# Biaxial strain in the (0001) plane as a means of adjusting the density of Co2Ir (P3m1)

The question was at which biaxial strain in the (0001) plane the density of Co2Ir (P3m1) comes to 14.31 g/cm³, within 0.03 g/cm³. We answered it with PET-OMat-S calculations in UPET. Only the settings -3, -2, -1 and 0 % can be computed.

The first run, at −1 %, gave 14.07 g/cm³. So far the result is too low. It is known that stretching a crystal usually lowers its density. The search therefore moves to −3 %. There the value is 14.54 g/cm³. A linear estimate from the last two runs places the target near −2.0 %. We used the nearest available setting, −2 %, and obtained 14.30 g/cm³. This meets the tolerance. In total, the search required three runs.

The runs described in this section are listed below in the order of execution.

\begin{tabular}{lr}
\hline
strain (\%) & density (g/cm³) \\
\hline
-1 & 14.07 \\
-3 & 14.54 \\
-2 & 14.30 \\
\hline
\end{tabular}